To find which of 15 crystals that contain oxygen reaches a minimum direct gap of 5.808 eV, to within 0.200 eV, the candidates go through G0W0@PBE calculations in VASP one at a time. Before these calculations, the crystal structures were relaxed with PBEsol. What is known in advance is the mean atomic mass of each candidate, given in the following table.

```
candidate  structure  mean atomic mass (u)
HfGeO4          Pmmn                  52.5
TiSiO4           I-4                  23.3
SiO2          P3_221                  20.0
CaLi2GeO4      I-42m                  23.8
CdSnH2O4          Pm                  37.1
Hf2TiO6       I4/mmm                  55.6
LiTaO3        P4/mbm                  47.2
SrCaO2        P4/mmm                  39.9
BiAsO4        I4_1/a                  58.0
AgNO2           Imm2                  38.5
ZrTiO4          Cmmm                  33.8
Ti3SiO8         C2/m                  25.0
ZrO2          P2_1/c                  41.1
CaO2          I4/mmm                  24.0
Cu3AgO2         R-3m                  55.1
```

Among crystals that contain oxygen, a higher mean atomic mass has mostly gone with a smaller minimum direct gap in earlier results, and the search uses this to pick candidates.

Calculated first, CdSnH2O4 yields a minimum direct gap of 2.630 eV. That is too low, so the next candidate should have a lower mean atomic mass: SiO2, at 20.0 u. It gives 9.186 eV. The last two results, taken along a straight line, suggest a mean atomic mass of about 28.8 u. Among the remaining candidates, Ti3SiO8 with 25.0 u lies closest. Its result is 2.893 eV. A straight-line estimate from the last two runs calls for a mean atomic mass of around 22.7 u. Next comes TiSiO4, the nearest remaining candidate at 23.3 u, which gives 7.158 eV. That is too high, so the next candidate should have a higher mean atomic mass: CaO2, at 24.0 u. It gives 5.908 eV. That is close enough to the target to end the search, after five runs, with this crystal.